### Choice of biaxial strain in the (001) plane for a required volume per atom in Mo6C5 (C2/m)

We need the biaxial strain in the (001) plane that brings the volume per atom of Mo6C5 (C2/m) to 11.53 Å³, within 0.02 Å³. Runs are made with PET-MAD-S 1.6 in UPET. Results can be obtained only for -0.8, 0, +0.8 and +1.6 %.

The first run is at 0 %. It gives 11.41 Å³. The value so far is too low. Since stretching a crystal usually gives it more volume, the next setting is +1.6 %. It gives 11.63 Å³. A linear estimate puts the target near +0.87 %. The run at +0.8 %, the nearest available, gives 11.52 Å³. This is within the tolerance. The search ends after three runs.

The table gives every run described above, in order of execution.

```
strain (%)  volume per atom (Å³)
0                          11.41
1.6                        11.63
0.8                        11.52
```